## Identification of a crystal with a given minimum direct gap among crystals that contain barium

The target is a minimum direct gap of 4.6 eV, with a tolerance of 0.1 eV, and the candidates are 11 crystals that contain barium. Their minimum direct gap is calculated individually with PBEsol in VASP.

The mean atomic mass of each candidate is already known and is listed in the following table.

\begin{tabular}{lrr}
\hline
candidate & structure & mean atomic mass (u) \\
\hline
Ba2CdO3 & C2/c & 72.5 \\
BaNa2SiSe4 & I-42m & 65.9 \\
BaCu4PbO4 & I-4m2 & 66.3 \\
BaMg2Sb2 & I4/mmm & 85.9 \\
BaHfP2O8 & P-3m1 & 42.1 \\
BaZrGe2O7 & Imma & 44.2 \\
Ba2TaBiO6 & C2/m & 76.1 \\
BaSr3Si4N8 & Cm & 39.0 \\
BaSr3HF7 & Amm2 & 44.5 \\
BaSrZn2S2O2 & Amm2 & 56.5 \\
BaCaWMoO8 & I-4 & 48.8 \\
\hline
\end{tabular}

In earlier results for crystals that contain barium, the mean atomic mass and the minimum direct gap mostly move in opposite directions, a higher mean atomic mass corresponding to a smaller minimum direct gap. This trend directs the search. For Ba2CdO3, the first candidate, the calculation gives 2.1 eV. The result falls short of the target. The next candidate is therefore BaHfP2O8, whose mean atomic mass is lower at 42.1 u. Its result is 4.6 eV. With this result the search among the crystals is complete, after two runs.